Screening crystals that contain silicon by minimum direct gap

Problem: which of 15 crystals that contain silicon has a minimum direct gap of 2.12 eV, within 0.10 eV? The minimum direct gap is calculated with WC in ABINIT, one candidate at a time. Before these calculations, the structures were relaxed with PBE. Known in advance for every candidate: the mean atomic mass.

```
candidate       mean atomic mass (u)
Si3GeO8 (C2)                   23.74
SiGeO4 (Cmmm)                  27.45
TiSiO4 (Cmmm)                  23.32
HfSiC2 (R3m)                   57.65
HfSiO4 (P-4m2)                 45.10
Si9SnC2 (P3)                   32.96
Si3SnO8 (C2)                   27.58
Si2GeO6 (C2)                   24.98
TiSi3O8 (C2)                   21.68
Si3Ge (C2/m)                   39.22
HfSiC2 (P3m1)                  57.65
TiSi2O6 (C2)                   22.23
TiSiC2 (P3m1)                  24.99
Si4SnC5 (P3m1)                 29.11
HfSiO4 (Cmmm)                  45.10
```

In earlier results for crystals that contain silicon, the mean atomic mass and the minimum direct gap mostly move in opposite directions: a higher mean atomic mass, a smaller minimum direct gap. This trend guides the search among the candidates.

1. The search begins with HfSiO4 (Cmmm), which gives 1.75 eV.
2. Too low, so a lower mean atomic mass is chosen: Si3Ge, at 39.22 u. Result: 0.76 eV.
3. For Si3Ge, the value moved away from the target. This shows that the mean atomic mass is not the only factor. We continue. To raise the result, Si3SnO8 is taken next, with a lower mean atomic mass of 27.58 u. It gives 3.45 eV.
4. Fitting a straight line to the last two results gives a mean atomic mass of roughly 33.34 u. Of those left, Si9SnC2 (32.96 u) is nearest, and its value is 1.09 eV.
5. The linear estimate from the last two results is a mean atomic mass of about 30.61 u. The closest remaining candidate is Si4SnC5, at 29.11 u, which gives 2.16 eV.

This is the crystal that was looked for. The search took five runs.